## NbN (NiAs type): adjusting the pressure to reach a given change in volume per atom

Our question concerns NbN (NiAs type): what pressure brings its change in volume per atom to −1.418 %, give or take 0.200 %? To find out, we run r2SCAN calculations in VASP. You are limited to the settings 5, 10, 15 and 20 GPa, and no runs can be made at values in between.

At 10 GPa, where we start, the calculation gives −2.804 %. That is below the target, but one point is not enough to know in which direction to move. A second run at 5 GPa gives −1.456 %. This result is within the tolerance, which completes the search.